Adjusting strain along [100] under uniaxial stress to reach a target mean nearest-neighbour distance in TiSnSe2S2 (Cm)

Calculations at the PET-OMat-S level in UPET 0.3.1 are used here to find at which strain along [100] under uniaxial stress the mean nearest-neighbour distance of TiSnSe2S2 (Cm) equals 2.4948 Å, within 0.0004 Å. At present, the calculations can be carried out at -3.6, -2.4, -1.2 and 0 % only.

A first run at 0 % comes out at 2.4983 Å.

So far the result is too high. It is known that stretching a crystal usually moves its atoms apart. Following this, the search moves to -1.2 % and obtains 2.4950 Å.

Here the result falls within the tolerance around the target 2.4948 Å, and the search ends.